## Search for a given minimum direct gap among crystals of three elements

The question addressed here is which of 9 crystals of three elements has a minimum direct gap of 2.04 eV, within 0.10 eV. The minimum direct gap is calculated for one candidate at a time with PW91 in SIESTA. The crystal structures used in these calculations had previously been relaxed with PBEsol. Each candidate's mean atomic mass has been determined previously and is shown below.

| candidate | mean atomic mass (u) |
|---|---|
| GaInN2 (R3m) | 53.14 |
| W2MoO9 (Cmmm) | 50.64 |
| Si2GeO6 (C222) | 24.98 |
| Mg3ZnO4 (R-3m) | 25.29 |
| Al5GaP6 (P3m1) | 32.54 |
| CsRbSe (P4/nmm) | 99.12 |
| Si3SnC4 (Cm) | 31.38 |
| Ag3SbS3 (R3c) | 77.36 |
| AlBN2 (R3m) | 16.45 |

For crystals of three elements, the minimum direct gap has been found in most cases to decrease as the mean atomic mass increases, which informs the selection of the next candidate.

The first calculation concerns Si3SnC4 and yields a minimum direct gap of 2.37 eV.

As the result is too high, Al5GaP6 is chosen next, its mean atomic mass of 32.54 u being higher. It produces 2.01 eV.

Accordingly, this is the crystal sought, and no further candidates need to be examined.